The goal is to find which of 13 crystals that contain nickel has a density of states near the Fermi level of 1.48 states/eV per atom, within 0.04 states/eV per atom. The density of states near the Fermi level is calculated with RPBE in SIESTA 5.4.2, one candidate at a time. The table below lists the mean nearest-neighbour distance of each candidate. These values come from earlier calculations.

| candidate | mean nearest-neighbour distance (Å) |
|---|---|
| Ni3Mo (Pmmn) | 2.534 |
| NiPtRu2 (P4/mmm) | 2.670 |
| Al5NiCu2Rh2 (C2/m) | 2.496 |
| NiRu (R-3m) | 2.611 |
| TiNiCuW (P4mm) | 2.575 |
| CoNiO2 (R-3m) | 2.120 |
| ZnNiPCl (I-4m2) | 2.379 |
| NiSi (rock salt) | 2.397 |
| NiAs2Se6 (P-31m) | 2.548 |
| NiIrSi (Amm2) | 2.366 |
| FeCo2Ni (P4/mmm) | 2.503 |
| TiNiSi (P-62m) | 2.453 |
| Al5NiCuPt2 (P3m1) | 2.509 |

Earlier results for crystals that contain nickel show a trend. Those with a larger mean nearest-neighbour distance mostly have a higher density of states near the Fermi level. We use this to guide the choice.

First, NiSi is calculated. The result is 0.62 states/eV per atom. This is too low. The next choice is NiPtRu2, which has a larger mean nearest-neighbour distance of 2.670 Å. Its result is 1.80 states/eV per atom. From the last two results, a straight line points to a mean nearest-neighbour distance near 2.596 Å. Among those left, NiRu has the closest value, 2.611 Å. The calculation gives 1.48 states/eV per atom. The result lies within the tolerance. This crystal is the answer, found after three runs.